Among 14 films with (010) faces, we seek one with an electron affinity of 4.4 eV (within 0.1 eV). Candidates are calculated singly, with PBE in Quantum ESPRESSO, until one meets this. Each candidate's band gap, known from earlier work of this kind, is given in the table that follows.

```json
[
  {"candidate": "TaVO5(010)", "crystal structure": "P2_1/m", "film": "5.6 Å", "band gap (eV)": 2.03},
  {"candidate": "TiSiO4(010)", "crystal structure": "Cmmm", "film": "15.9 Å", "band gap (eV)": 0.94},
  {"candidate": "Cd4Se3S(010)", "crystal structure": "Cm", "film": "4.3 Å", "band gap (eV)": 2.15},
  {"candidate": "AlAgTeSe(010)", "crystal structure": "Cc", "film": "13.2 Å", "band gap (eV)": 1.46},
  {"candidate": "Ga3In2P5(010)", "crystal structure": "Cm", "film": "4.0 Å", "band gap (eV)": 1.88},
  {"candidate": "Zn2Cd3Se3S2(010)", "crystal structure": "Cm", "film": "4.2 Å", "band gap (eV)": 2.14},
  {"candidate": "SnPb2S3(010)", "crystal structure": "P2_1/m", "film": "8.4 Å", "band gap (eV)": 1.38},
  {"candidate": "Al2GaP3(010)", "crystal structure": "Cc", "film": "11.7 Å", "band gap (eV)": 1.23},
  {"candidate": "GaAlN2(010)", "crystal structure": "Pmc2_1", "film": "5.5 Å", "band gap (eV)": 2.18},
  {"candidate": "AlH3(010)", "crystal structure": "Pnnm", "film": "7.4 Å", "band gap (eV)": 2.94},
  {"candidate": "Ba2TaBiO6(010)", "crystal structure": "C2/m", "film": "12.2 Å", "band gap (eV)": 2.58},
  {"candidate": "GaAlP2(010)", "crystal structure": "Pmc2_1", "film": "13.4 Å", "band gap (eV)": 1.40},
  {"candidate": "PbCO3(010)", "crystal structure": "Pnma", "film": "5.2 Å", "band gap (eV)": 3.76},
  {"candidate": "TaTlS3(010)", "crystal structure": "Pnma", "film": "7.1 Å", "band gap (eV)": 2.08}
]
```

The choice is guided by earlier results for films with (010) faces, in which those with a larger band gap mostly have a smaller electron affinity. The search begins with Ga3In2P5(010), for which the calculation gives 3.6 eV. That is too low, so the next candidate is a crystal with a smaller band gap: Al2GaP3(010), whose band gap is 1.23 eV. It gives 4.4 eV. The result fits the target, so this is the crystal in question. In all, two runs were made.